The task is to find, among 13 crystals that contain calcium, a crystal with a Young's modulus of 37.0 GPa within 3.0 GPa. We use PET-MAD-S 1.6+D3(BJ) in UPET and treat the candidates one by one.

The table below lists the volume per atom for every candidate, taken from earlier calculations.

| candidate | volume per atom (Å³) |
|---|---|
| Ca2Mg4Bi3Sb (Cm) | 29.16 |
| Ca4Se3S (Pm-3m) | 24.97 |
| SrCaI2F2 (R-3m) | 27.44 |
| CaMg3Cl8 (C2/m) | 23.34 |
| CaPbF4 (R-3m) | 15.30 |
| Ca3MgCl8 (C2/m) | 26.11 |
| CaSe (rock salt) | 25.72 |
| CaMoN2 (P6_3/mmc) | 11.12 |
| CaMgZn4As4 (P2/m) | 19.55 |
| BaSrCa4F12 (C2/m) | 14.78 |
| K2Ca2BrCl5 (Cmmm) | 31.22 |
| Ca2NF (P-3m1) | 15.31 |
| Cs4RbCa2As3 (I4/mmm) | 37.87 |

The choice of the next candidate follows a trend seen in earlier results for crystals that contain calcium: a larger volume per atom mostly comes with a lower Young's modulus. The first candidate is Ca2NF, and its Young's modulus comes out as 87.9 GPa. This result is too high, so we turn to a crystal with a larger volume per atom: CaMg3Cl8, whose volume per atom is 23.34 Å³. It gives 35.4 GPa. Here the result agrees with the target of 37.0 GPa, which identifies this crystal as the one sought.